The band gap of Ga2O3 (C2/m) as a function of the thickness of a film with (001) faces

The question is this. At which thickness of a film with (001) faces does the band gap of Ga2O3 (C2/m) reach 1.745 eV, within 0.004 eV? Calculations with r2SCAN+D3(BJ) in the unnamed code will answer it. The structures used here come from an earlier relaxation with r2SCAN. Calculations are available only at the following settings: 5.6, 11.3, 16.9 and 22.6 Å.

We begin at 5.6 Å. The result is 2.048 eV. The value from the first run is too high. That run used the outermost setting, so nothing lies further in that direction. We therefore turn to 11.3 Å, and obtain 1.775 eV. The step was in the right direction but too small. The next setting is 16.9 Å. There the value is 1.751 eV. The value approached the target without reaching it. We therefore go on to 22.6 Å, which yields 1.742 eV. This lies within the tolerance of the target, so the search ends.